The aim here is to find the strain along [001] under uniaxial stress at which PdPtSi (half-Heusler) has a density of 11.847 g/cm³, within 0.009 g/cm³. The density was calculated with PET-MAD-S 1.6 in UPET. Runs could be performed only at -3, -1.5, 0, +1.5 and +3 %.

At 0 %, the first calculation yields 11.915 g/cm³. Our value is too high. We know that stretching a crystal usually lowers its density, so the next setting to try is +1.5 %, and it yields 11.875 g/cm³. A straight line through the last two runs reaches the target at about +2.6 %. The nearest available setting is +3 %, which gives 11.841 g/cm³. That result lies within the tolerance, so the search stops after three runs.

The table below lists all runs described above, in the order in which they were carried out.

```
strain (%)  density (g/cm³)
0                    11.915
1.5                  11.875
3                    11.841
```